We searched for the share of S replaced by Se at which the longitudinal speed of sound of Sc4S3O3 (R32) equals 6.033 km/s to within 0.050 km/s. All runs used PBE as implemented in the unnamed code. Calculations are available only at 0, 33.3, 66.7 and 100 %.

The initial run at 0 % resulted in 7.282 km/s. The search began at an extreme setting. That run gave a value above the target. All remaining candidates therefore lie on one side. The next run, at 33.3 %, gives 6.679 km/s.

A linear estimate from the last two runs places the target near 69 %. We used the nearest available setting, 66.7 %, and obtained 6.049 km/s. This lies within the tolerance of the target value. No further runs are needed.